For C (diamond), the pressure is varied until the lattice parameter a reaches 3.5504 Å within 0.0020 Å, with each run calculated by PBE in Quantum ESPRESSO. The choice is limited to 0, 3, 6, 9 and 12 GPa, because runs were possible only at these settings.

A first run at 9 GPa results in 3.5471 Å.
Up to this point the value was too low. It is known that pressure usually shortens the lattice parameters, so the search moved to 3 GPa and obtained 3.5628 Å.
With the target between the values at 3 GPa and 9 GPa, the next setting is 6 GPa, which gives 3.5549 Å.
Both 6 GPa and 9 GPa miss the target of 3.5504 Å, one from above and one from below, and no setting lies between them. The closer one is 9 GPa, which gave 3.5471 Å. Drawing a straight line between the two results gives about 7.7 GPa for the target.